# The biaxial strain in the (111) plane at which Fe3Pt (Cu3Au type) reaches a target volume per atom

We want to find the biaxial strain in the (111) plane at which the volume per atom of Fe3Pt (Cu3Au type) reaches 13.001 Å³, within 0.010 Å³. To answer this, we run calculations with MACE-MPA-0 in MACE 0.3.16. For this question, the available settings are -0.5, 0, +0.5 and +1 %, and we cannot compute any values in between.

We begin with a run at 0 %, which gives 13.085 Å³. The current value is too high, and stretching a crystal usually gives it more volume. The next setting is therefore -0.5 %. It returns 13.001 Å³. The result falls within the tolerance, so no further run is needed.